**Finding the biaxial strain in the (001) plane at which TiWO4 (Cmmm) reaches a wanted volume per atom**

Using VASP with PBEsol, we search for the biaxial strain in the (001) plane at which the volume per atom of TiWO4 (Cmmm) equals 10.87 Å³, allowing 0.02 Å³. Runs can be performed at -1.5, -0.75, 0, +0.75 and +1.5 %, but not at any intermediate setting.

A first run at 0 % gives 10.77 Å³.

The value we have is too low, and stretching a crystal usually gives it more volume. This places the next run at +1.5 %, which returns 10.95 Å³.

Drawing a straight line through the latest two points puts the target near +0.83 %. At +0.75 %, the closest setting, the result is 10.86 Å³.

This lies within the tolerance, which completes the search.